### Finding the share of Ag replaced by Au that gives MgAg (CsCl type) a target linear thermal expansion coefficient at 300 K

At which share of Ag replaced by Au does the linear thermal expansion coefficient at 300 K of MgAg (CsCl type) reach 21.43 ×10⁻⁶/K, within 0.03 ×10⁻⁶/K? This is answered here by calculations with PET-OMAD-S in UPET 0.3.1. For reference, the available settings are 0, 25, 50, 75 and 100 %, and no others.

Starting at 75 %, the calculation gives 21.36 ×10⁻⁶/K. The first value falls short of the target. A second run at 25 % shows the direction of change and gives 22.26 ×10⁻⁶/K. The results at 25 % and 75 % fall on either side of the target. A run at 50 %, in between, gives 21.43 ×10⁻⁶/K. This lies within the tolerance, so the search ends after three runs.